## Selecting from crystals that contain tin by Young's modulus

We search among 10 crystals that contain tin for one with a Young's modulus of 241.9 GPa within 6.0 GPa, computing one candidate at a time with MACE-MPA-0 in MACE 0.3.16. For each candidate, the mean nearest-neighbour distance is known from earlier calculations. The table lists these values.

| candidate | structure | mean nearest-neighbour distance (Å) |
|---|---|---|
| LiMgPdSn | F-43m | 2.819 |
| AuPd3SnBi | P3m1 | 2.806 |
| Li4InAu2Sn | R3m | 2.818 |
| SiGeSn2O8 | Imm2 | 1.875 |
| SrInSn | Pnma | 3.178 |
| Sn2Sb2O7 | Fd-3m | 2.140 |
| SiGe8Sn3 | P31m | 2.521 |
| Zn3Ni3Sn2 | Pmm2 | 2.562 |
| AuPd2SnSb | P3m1 | 2.730 |
| SnPb2S3 | P-3m1 | 2.970 |

Among crystals that contain tin, a larger mean nearest-neighbour distance has mostly gone together with a lower Young's modulus in earlier results, and the search makes use of this.

The first candidate is Li4InAu2Sn, and its Young's modulus comes out as 61.8 GPa.

Too low. Next comes SiGeSn2O8, with a smaller mean nearest-neighbour distance of 1.875 Å. We obtain 242.3 GPa.

That is within the tolerance, so the search has found its crystal.